Target: a density of 7.069 g/cm³ for NbVC2 (P-6m2), within 0.010 g/cm³. The setting varied is biaxial strain in the (0001) plane, and each run uses PBE in SIESTA. Only the following settings can be calculated: -3, -2, -1 and 0 %.

A first run at 0 % yields 6.840 g/cm³.

The value so far is too low. Since stretching a crystal usually lowers its density, the next setting is -2 %, which gives 6.986 g/cm³.

Drawing a straight line through the last two results gives about -3.1 %, so the next run is at -3 %, the nearest setting. It gives 7.067 g/cm³.

That is close enough to 7.069 g/cm³, and the search finishes here.